Which of 10 crystals of space group I-4m2 that contain phosphorus has a minimum direct gap of 0.249 eV, within 0.060 eV, is determined with PBE in GPAW, the minimum direct gap being calculated for one candidate at a time. Relaxation of the structures had been carried out beforehand with PBEsol. Known values of the mean atomic mass are given for all candidates in the following table.

```
candidate  mean atomic mass (u)
Al2GaP3                   36.10
Ga3AsP2                   57.67
AlIn2Sb2P                 88.52
Ga2InAs2P                 72.51
GaIn2P3                   65.38
AlIn2P3                   58.26
AlGa2P3                   43.23
Al2InP3                   43.62
In3AsP2                   80.22
Al3AsP2                   36.30
```

Among crystals of space group I-4m2 that contain phosphorus, a smaller minimum direct gap is mostly seen where the mean atomic mass is higher, according to earlier results. This guides the selection.

For AlIn2P3, taken first, the minimum direct gap is found to be 1.405 eV.

The result exceeds the target, and a candidate with a higher mean atomic mass is therefore chosen, namely AlIn2Sb2P (88.52 u). It yields 0.265 eV.

The target of 0.249 eV is met by AlIn2Sb2P, with 0.265 eV, after two runs.